### Setting the volume per atom of La3In (Cu3Au type) by biaxial strain in the (110) plane

The aim is the biaxial strain in the (110) plane at which the volume per atom of La3In (Cu3Au type) comes to 34.125 Å³, within 0.080 Å³. The runs use PBE in SIESTA. The accessible settings are limited to -2, -1, 0, +1 and +2 %.

The first run, at 0 %, gives 33.234 Å³. It is known that stretching a crystal usually gives it more volume. The value so far is too low, so the search continues with +2 %, which yields 34.079 Å³. That result meets the target of 34.125 Å³ within the tolerance. The search stops after two runs.